# Worked example: tuning the density of YSc2N3 (C2/m) through the biaxial strain in the (100) plane

The task in this exercise is to find the biaxial strain in the (100) plane that brings the density of YSc2N3 (C2/m) to 4.79 g/cm³, to within 0.01 g/cm³, using PBE as implemented in Quantum ESPRESSO. Calculations are available only at the following settings: -0.5, 0, +0.5 and +1 %.

The first run, at 0 %, gives 4.86 g/cm³.

Physics tells us that stretching a crystal usually lowers its density. With the current value too high, the search moves to +1 %, which gives 4.79 g/cm³.

This is within the tolerance, so the search ends.